We screen 13 crystals of two elements for a density of 6.4 g/cm³, within 0.4 g/cm³, calculating one candidate after another with HSE06 in the unnamed code. The mean atomic mass of each candidate is already known:

```
candidate     structure  mean atomic mass (u)
ZnTe           wurtzite                 96.49
Sn2C       antifluorite                 83.14
YN             P6_3/mmc                 51.46
ZnO              P6_3mc                 40.69
TaN           NiAs type                 97.48
CdS            wurtzite                 72.23
TaRh             P4/nmm                141.93
TiW3              Fm-3m                149.85
GaBi          rock salt                139.35
CrN           rock salt                 33.00
ZnO           rock salt                 40.69
GaBi        zinc blende                139.35
PbTe          rock salt                167.40
```

For crystals of two elements, earlier results show mean atomic masses and densities rising together in most cases, and the choice of candidates follows this.

The search begins with TiW3, at 15.8 g/cm³. The value is above the target. A candidate with a lower mean atomic mass, ZnO (rock salt) at 40.69 u, gives 6.9 g/cm³. Linear estimation from the last two results suggests a mean atomic mass near 34.56 u. Among the remaining crystals, CrN with 33.00 u is closest and gives 6.0 g/cm³. This is within tolerance of the target, 6.4 g/cm³, so this crystal is the one sought. The search took three runs.